One at a time, 8 silicon-doped crystals are examined with PBEsol in VASP 6.6.1 to find a crystal whose maximum gap near the Fermi level comes to 0.4 eV, within 0.1 eV. The following table gives the distance to the site's neighbours for every candidate, taken from earlier calculations.

```
candidate,crystal structure,defect,mean distance to neighbours (Å)
ZnN2O6,Pa-3,"Si-doped, cell of 36 atoms",1.57
AlBiO3,R3c,"Si-doped, cell of 40 atoms",1.82
GaAlN2,Pmn2_1,"Si-doped, cell of 32 atoms",1.78
AlGaAsP,P3m1,"Si-doped, cell of 36 atoms",2.40
ZnCdSn2O6,R3,"Si-doped, cell of 40 atoms",1.83
Al4SbAs2P,Pmm2,"Si-doped, cell of 32 atoms",2.42
InAlSb2,P3m1,"Si-doped, cell of 36 atoms",2.52
AlFeBi2O6,R3,"Si-doped, cell of 40 atoms",1.82
```

Among silicon-doped crystals, previous calculations indicate that a larger distance to the site's neighbours usually goes with a smaller maximum gap near the Fermi level. This trend informs which candidate to examine next. The first candidate is Si-doped ZnCdSn2O6, whose maximum gap near the Fermi level comes out as 1.3 eV. Since the value is too high, the next candidate should have a larger distance to the site's neighbours. Si-doped AlGaAsP, with 2.40 Å, gives 0.8 eV. With the value above the target, Si-doped InAlSb2 is chosen for its larger distance to the site's neighbours of 2.52 Å. Its result is 0.4 eV. With this value close to 0.4 eV, the search has found its crystal after three runs.